We search 11 crystals of two elements for one with a Debye temperature of 294.2 K to within 10.0 K, computing each candidate in turn with PBEsol in Quantum ESPRESSO. Earlier calculations give the mean nearest-neighbour distance of each candidate:

| candidate | mean nearest-neighbour distance (Å) |
|---|---|
| CuPt (P4/mmm) | 2.6213 |
| Ti3Cu (Pm-3n) | 2.5349 |
| SrCd (CsCl type) | 3.4430 |
| AlN (zinc blende) | 1.8950 |
| VRu (Imma) | 2.5168 |
| MnRh (CsCl type) | 2.5886 |
| CdO (zinc blende) | 2.1938 |
| LiIr (WC type) | 2.6376 |
| K2O (antifluorite) | 2.7337 |
| WMo3 (P4/mmm) | 2.7118 |
| LaTl3 (Cu3Au type) | 3.3850 |

For crystals of two elements, a lower Debye temperature has mostly been found together with a larger mean nearest-neighbour distance, and the selection relies on this.

1. For AlN, the first candidate, the Debye temperature comes out as 918.8 K.
2. To lower the result, the search moves to a larger mean nearest-neighbour distance with LaTl3 (3.3850 Å), which gives 162.9 K.
3. Too low: the next candidate needs a smaller mean nearest-neighbour distance. K2O, at 2.7337 Å, yields 292.1 K.

The search concludes with this crystal, which matches the target.